### On the choice of biaxial strain in the (110) plane that gives Si3N4 (I-43d) a desired minimum direct gap

We ask what biaxial strain in the (110) plane brings the minimum direct gap of Si3N4 (I-43d) to 6.485 eV, allowing a deviation of 0.030 eV. The answer is sought through calculations with GLLB-SC in GPAW. Before these calculations were made, the structures had been relaxed with a different method, PBEsol. It should be kept in mind that the available settings are restricted to -4.5, -3, -1.5 and 0 %, and no calculation can be performed between or beyond them.

The first run, at 0 %, gives 7.087 eV. The search began at an end of the available settings, where the result proved too high. With every remaining option on the opposite side, the natural next step was -3 %, and it produced 6.734 eV. Drawing a straight line through the last two points, one expects the target near -5.1 %. The run at -4.5 %, the nearest setting to this, yields 6.468 eV. The value is within the tolerance, so the search stops at this point.

Taken together, the runs form the sequence set out in the following table.

```
strain (%)  minimum direct gap (eV)
0                             7.087
-3                            6.734
-4.5                          6.468
```